## Setting the band gap of GaN (rock salt) by volume per atom

The goal is the volume per atom at which GaN (rock salt) has a band gap of 2.68 eV, to within 0.02 eV. Each run uses PBE0 in VASP. Only 9.311, 9.405, 9.735 and 10.124 Å³ are open to calculation.

The first run, at 9.735 Å³, gives 2.33 eV. That is too low. One run does not show which way to go, so we try 10.124 Å³. This gives 2.04 eV.

A linear estimate from the last two points gives about 9.266 Å³. We run the closest available setting, 9.311 Å³, and get 2.67 eV. Close enough to the target of 2.68 eV. The search ends after three runs.